Choice of biaxial strain in the (0001) plane to reach a specified mean nearest-neighbour distance for MoN (NiAs type)

The question addressed here is which biaxial strain in the (0001) plane gives MoN (NiAs type) a mean nearest-neighbour distance of 2.145 Å, to within 0.001 Å. Runs are carried out with PBEsol in VASP. It should be borne in mind that the workflow permits runs at -2, -1, 0, +1 and +2 % alone.

A first calculation at +2 % returns 2.174 Å. The value so far is too high. Since stretching a crystal usually moves its atoms apart, the next setting lies on the side this indicates, and +1 % gives 2.167 Å. The last two points, joined by a straight line, meet the target at around -2.1 %. Taking the nearest available setting, -2 %, the result is 2.145 Å. The target is reached to within tolerance, and the search ends.